For Pd (fcc), I searched for the uniaxial strain along x that sets its volume per atom to 14.96 Å³, within 0.03 Å³, using PBE in the unnamed plane-wave code. The settings available to me were limited to -3.45, -3.21, -2.45, -0.25 and 0 %.

At -3.21 %, the result is 14.86 Å³. So far the value was too low. It is well established that stretching a crystal usually gives it more volume, so the next setting to try was -0.25 %, and it gave 15.31 Å³. The linear estimate from the last two runs is about -2.55 %. The nearest setting I can use is -2.45 %, which gives 14.98 Å³. Since this is within the tolerance, there was no need for another run.